# Search over biaxial strain in the (110) plane for a chosen density of SrZrPt4 (F-43m)

For SrZrPt4 (F-43m), the biaxial strain in the (110) plane that gives a density of 14.72 g/cm³, within 0.02 g/cm³, is sought with PBEsol calculations in VASP 6.6.1. Available settings for runs: -0.75, 0, +0.75 and +1.5 %, and none in between.

The first run, at 0 %, gives 14.61 g/cm³. Because stretching a crystal usually lowers its density, a value that is too low points to -0.75 %. That setting gives 14.71 g/cm³. That is close enough to 14.72 g/cm³, within tolerance, so no further run is made.